**Search over share of Ti replaced by Nb for a target lattice parameter a in Ti3TaAl8 (Cm)**

For Ti3TaAl8 (Cm) we set out to find the share of Ti replaced by Nb at which its lattice parameter a reaches 7.7420 Å, within 0.0020 Å, by calculation with PET-OMAD-S in UPET. The set of settings we were able to run comprises 0, 33.3, 66.7 and 100 % and nothing else.

The search opened with a run at 66.7 %, which gave 7.7466 Å. Since the value was above the target and one run alone gave no indication of direction, we tried 33.3 % next and obtained 7.7425 Å. This lies within the tolerance, so the search ended here after two runs.